**MnGa4 (Im-3m): volume per atom controlled by biaxial strain in the (001) plane**

The target is a volume per atom of 18.45 Å³ for MnGa4 (Im-3m), to within 0.04 Å³. The setting varied is biaxial strain in the (001) plane, and each run uses PET-OMat-S in UPET 0.3.1. The data cover the settings 0, +1.2, +2.4 and +3.6 % and no others.

Starting at +1.2 % yields 17.91 Å³.
The value so far is too low. Since stretching a crystal usually gives it more volume, the next setting is +2.4 %, on the side this points to. It gives 18.19 Å³.
On a straight line through the previous two results the target falls at about +3.5 %. Running at +3.6 %, the nearest setting, gives 18.48 Å³.
The search is complete after three runs, since the result lies within the tolerance.

The table below gives every run in the sequence in which it was performed.

<table>
<tr><th>strain (%)</th><th>volume per atom (Å³)</th></tr>
<tr><td>1.2</td><td>17.91</td></tr>
<tr><td>2.4</td><td>18.19</td></tr>
<tr><td>3.6</td><td>18.48</td></tr>
</table>